We have 9 crystals of space group P6/mmm and want one whose formation energy is -0.62 eV/atom, give or take 0.03 eV/atom. The formation energy is calculated with Quantum ESPRESSO at the LDA level, one crystal at a time.

Before we start, here is the mean atomic mass of each candidate, which is known in advance.

| candidate | mean atomic mass (u) |
|---|---|
| FeGe | 64 |
| SrLaGe4 | 86 |
| Zn3Tl2TeN2 | 95 |
| FeSn | 87 |
| YSi2 | 48 |
| MnFeGe2 | 64 |
| ZrCo6Ge6 | 68 |
| ZrCo6Si6 | 47 |
| TiB2 | 23 |

Among crystals of space group P6/mmm, a higher mean atomic mass has mostly gone with a higher formation energy in earlier results, and this helps us decide what to try next.

1. We begin with ZrCo6Si6, which gives a formation energy of -0.70 eV/atom.
2. The result is below the target, so the next candidate should have a higher mean atomic mass. We choose YSi2, with 48 u, and get -0.62 eV/atom.

The result is near enough to -0.62 eV/atom, and this crystal is the one we wanted.